## Which strain along [010] under uniaxial stress gives GaAlSb2 (Cm) the mean nearest-neighbour distance we want?

At which strain along [010] under uniaxial stress does the mean nearest-neighbour distance of GaAlSb2 (Cm) reach 2.6586 Å, to within 0.0004 Å? Calculations with PET-OMat-S+D3(BJ) in UPET 0.3.1 can answer that. The calculations can only be run at a fixed set of settings: -1.5, 0, +1.5 and +3 %.

A first calculation is made at 0 %. It returns 2.6574 Å.

The result so far is too low, and physics points the way: stretching a crystal usually moves its atoms apart. Moving accordingly to +3 % gives 2.6604 Å.

A straight line through the last two runs reaches the target at about +1.2 %. The nearest available setting is +1.5 %, which gives 2.6596 Å.

Here the search comes up empty. Results for the neighbouring settings 0 % and +1.5 % enclose the target of 2.6586 Å, but both miss the tolerance. Closest is +1.5 %, at 2.6596 Å, and a straight line between the two results meets the target near +0.8 %.